A crystal with a work function of 4.4 eV, within 0.1 eV, was searched for among 8 films with (101) faces that contain copper. To this end, the work function was computed with Quantum ESPRESSO 7.5, using PBEsol, for one candidate at a time. Below, the mean nearest-neighbour distance known from earlier calculations is tabulated for each of the candidates.

| candidate | crystal structure | film | mean nearest-neighbour distance (Å) |
|---|---|---|---|
| CuO(101) | P4_2/mmc | 10.1 Å | 1.87 |
| TlCu2Se2(101) | I4/mmm | 3.7 Å | 2.46 |
| Al4CuRh(101) | – | 8 Å, Rh at the surface | 2.45 |
| Al4CuRu(101) | P4/mmm | 6.7 Å | 2.44 |
| Cu3SeO2(101) | – | 8 Å, Se at the surface | 1.97 |
| Al2Cu(101) | I4/mcm | 11.3 Å | 2.49 |
| ZnAl4Cu(101) | – | 8 Å, Zn at the surface | 2.50 |
| Cu3SO2(101) | – | 8 Å, S at the surface | 1.94 |

Candidates were selected with the help of earlier results for films with (101) faces that contain copper, which show that a larger mean nearest-neighbour distance mostly coincides with a smaller work function.

The calculation for Cu3SeO2(101), chosen as the first candidate, yielded 4.9 eV. The result lay above the target. Accordingly, a candidate with a larger mean nearest-neighbour distance was selected, namely Al4CuRu(101) (2.44 Å), which gave 4.4 eV. This crystal is therefore the one that was sought, and the search was ended.